The question addressed here is at which biaxial strain in the (001) plane the mean nearest-neighbour distance of CuAg2Sn (P2_1/m) reaches 2.766 Å, within 0.002 Å, and calculations with VASP 6.6.1 at the PBEsol level are used to answer it. In practice this question can only be addressed at 0, +1, +2 and +3 %, since these are the only settings at which runs are possible.

The search begins at 0 %, where the result is 2.741 Å.

The result so far was too low, and since stretching a crystal usually moves its atoms apart, the next run used +2 %, which gave 2.766 Å. The result is therefore close enough to the target, and the search concluded after two runs.